Among 12 crystals of space group I-4m2, one with a band gap of 0.625 eV is wanted, to within 0.060 eV. The band gap is obtained for each candidate in turn with r2SCAN+D4, using VASP. The geometries were taken from an earlier relaxation with r2SCAN.

For every candidate, the mean atomic mass is known in advance:

| candidate | mean atomic mass (u) |
|---|---|
| MgZn4O5 | 36.6 |
| Ga3Sb2As | 87.9 |
| Al2InSb3 | 89.0 |
| Cd3Hg2Te4Se | 132.8 |
| Hg3Te2Se | 156.0 |
| Ga2InBi2P | 117.2 |
| ZnCd2SeS2 | 72.2 |
| Al5As3P2 | 42.2 |
| In3AsP2 | 80.2 |
| AlIn2Sb3 | 103.7 |
| MgGaIn2 | 80.9 |
| AlIn2Bi2P | 117.6 |

Earlier results for crystals of space group I-4m2 show that those with a higher mean atomic mass mostly have a smaller band gap. This trend, which holds for crystals of space group I-4m2, guides the choice of candidates.

The first calculation, for Ga2InBi2P, yields 0.000 eV. That falls short, so the next candidate is MgGaIn2, with a lower mean atomic mass of 80.9 u. The calculation gives 0.000 eV. This is too low, so the next candidate has a lower mean atomic mass: Al5As3P2, with 42.2 u. It gives 1.762 eV. On a straight line through the two latest results, the target corresponds to a mean atomic mass of about 67.2 u. Among the remaining candidates ZnCd2SeS2 is nearest, with 72.2 u. Its value is 1.491 eV. This is too high, so the next candidate has a higher mean atomic mass: In3AsP2, with 80.2 u. It gives 0.682 eV. This crystal matches the target within the tolerance and is the one sought.